The lattice parameter a of Rb2CuSbCl6 (P-3m1) was to be brought to 6.92 Å, within 0.02 Å, by choice of the pressure. The runs used PBEsol in VASP. No runs were possible between or beyond the listed settings, which were 0, 1.5, 3, 4.5 and 6 GPa.

The run at 4.5 GPa came first and gave 6.83 Å. With the value so far too low, the search moved to the side indicated by the physics, because pressure usually shortens the lattice parameters. The run at 3 GPa gave 6.91 Å. At 3 GPa, with 6.91 Å, the target was met after two runs.